We look for a crystal among 10 crystals of space group Pmn2_1 that contain germanium with a density of states near the Fermi level of 0.383 states/eV per atom, to within 0.010 states/eV per atom. Each run covers one candidate, with LDA in SIESTA 5.4.2.

Earlier calculations have already provided the volume per atom of every candidate:

\begin{tabular}{lr}
\hline
candidate & volume per atom (Å³) \\
\hline
Ru2SiGe & 13.7 \\
PtIrSiGe & 14.9 \\
CoPdGe2 & 14.0 \\
NiPdGe2 & 14.3 \\
TiCoSiGe & 13.0 \\
PdPtSiGe & 15.1 \\
CoPtSiGe & 13.6 \\
Pd2GeSn & 17.2 \\
TiNiSiGe & 13.2 \\
TiPdSiGe & 14.5 \\
\hline
\end{tabular}

Among crystals of space group Pmn2_1 that contain germanium, a larger volume per atom has mostly gone with a lower density of states near the Fermi level in earlier results, and the choice follows this.

Run 1, TiCoSiGe: 0.530 states/eV per atom. Since the value is too high, we pick CoPdGe2, whose volume per atom is larger at 14.0 Å³. The result is 0.382 states/eV per atom. That matches the target of 0.383 states/eV per atom, so this crystal is the one sought. The search ends after two runs.